PBEsol calculations in SIESTA are run on 11 crystals of space group Cm, one at a time, until one shows a minimum direct gap of 2.422 eV within 0.100 eV. The crystal structures had been relaxed with PBE before these calculations. The mean atomic mass of each candidate is known in advance and given below.

| candidate | mean atomic mass (u) |
|---|---|
| Sc2AlGa3N6 | 34.18 |
| Ge2TeS | 76.23 |
| AlBN2 | 16.45 |
| Al3InSb2P2 | 62.65 |
| ZnCdSn2O4 | 59.90 |
| AlGa3O6 | 33.21 |
| Cs4Sb3As3 | 112.17 |
| Ta2O5 | 63.13 |
| Al2Ga4As3P3 | 54.21 |
| Y3AlO6 | 38.97 |
| AlGa2InO6 | 37.72 |

Among crystals of space group Cm, a higher mean atomic mass has mostly gone with a smaller minimum direct gap in earlier results, and the search uses this. For Al2Ga4As3P3, the first candidate, the calculated minimum direct gap is 1.010 eV. This is too low, so the next candidate has a lower mean atomic mass: AlBN2, at 16.45 u. It gives 3.350 eV. A straight line through the two latest results reaches the target at a mean atomic mass near 31.42 u. AlGa3O6 has the closest mean atomic mass of the remaining crystals, 33.21 u, and yields 2.310 eV. The search is complete without a hit. Its guiding rule, applied to the results, places the mean atomic mass of the wanted crystal between 16.45 u and 33.21 u. All untried candidates fall outside this window. The closest value, 2.310 eV, was found for AlGa3O6.